Target: a mean nearest-neighbour distance of 1.932 Å for MgO (P4_2/mnm), to within 0.003 Å. Variable: thickness of a film with (100) faces. Calculations: PBE, Quantum ESPRESSO. Calculations are available only at 5.6, 8.3, 11.1 and 13.9 Å.

Starting at 11.1 Å, the value obtained is 1.924 Å. Below target, direction unknown. A second run at 5.6 Å gives 1.880 Å.

That step went the wrong way, so the setting is changed to the other side, 13.9 Å. Result: 1.934 Å. The deviation from the target 1.932 Å is within the tolerance, so the search stops here.